## Reaching a chosen in-plane stress in GaIn3Se3S (P3m1) by adjusting biaxial strain in the (0001) plane

The question here concerns GaIn3Se3S (P3m1): what biaxial strain in the (0001) plane brings its in-plane stress to −1.469 GPa, give or take 0.100 GPa? Calculations with PBE+D3(BJ), carried out in VASP, provide the answer. For this question we are restricted to runs at -1.6, -0.8, +0.8 and +1.6 %.

We begin at −0.8 %, where the calculation yields −0.737 GPa.
The result up to this point is too high. It is known that more stretching needs more tensile stress, so the setting has to be shifted accordingly, and with −1.6 % the calculation gives −1.498 GPa.
This lies within the tolerance of the target, so the search ends here.